We ask at which biaxial strain in the (100) plane the volume per atom of MgZn3O4 (Cm) reaches 11.863 Å³, within 0.030 Å³, and answer with PBEsol calculations in VASP. Runs are available at -2.4, -1.2, 0, +1.2 and +2.4 % and at no other setting, so the answer must be one of these.

At −2.4 %, our first run yields 11.566 Å³.

The last value is too low, and stretching a crystal usually gives it more volume. So we step to 0 %, where the calculation returns 11.856 Å³. That value lies close enough to the target, 11.863 Å³, and we stop after two runs.